The aim is to find, among 16 crystals of space group P31m, one with a volume per atom of 22.3 Å³ within 0.9 Å³. Candidates are calculated one after the other with PBE+D3(BJ) in VASP 6.6.1. The following table lists the mean atomic mass of each candidate, which is already available.

\begin{tabular}{lr}
\hline
candidate & mean atomic mass (u) \\
\hline
ZrHfBr3Cl3 & 77.0 \\
Ca6Bi3Br2Cl & 88.6 \\
Ca6As3Br2Cl & 55.0 \\
Ga6In6TeSe5S6 & 75.9 \\
Ga6In6TeSe9S2 & 83.7 \\
Ga3In9Te2Se9S & 93.4 \\
Ga2In2TeSeS2 & 80.0 \\
AlGa3In2N6 & 45.8 \\
Sb2I3Cl3 & 91.3 \\
AlGa3In2As6 & 76.3 \\
Al4Te2SeS & 59.3 \\
Al2Ga3InN6 & 38.5 \\
Ge2SnSe3S3 & 66.3 \\
Al4TeSe2S & 53.2 \\
Ga3In9TeSe6S5 & 83.5 \\
Ga3In9TeSe9S2 & 89.4 \\
\hline
\end{tabular}

Earlier results for crystals of space group P31m show that those with a higher mean atomic mass mostly have a larger volume per atom. This trend guides the choice of candidates. Starting with AlGa3In2N6, the result is 12.6 Å³. The result falls short of the target. The next candidate therefore has a higher mean atomic mass: Ga6In6TeSe5S6 (75.9 u), which gives 25.7 Å³. Joining the last two results by a straight line gives about 68.1 u as the mean atomic mass for the target. Ge2SnSe3S3, with 66.3 u, is nearest among those left and gives 22.0 Å³. This result lies within the tolerance, so this crystal is the one looked for.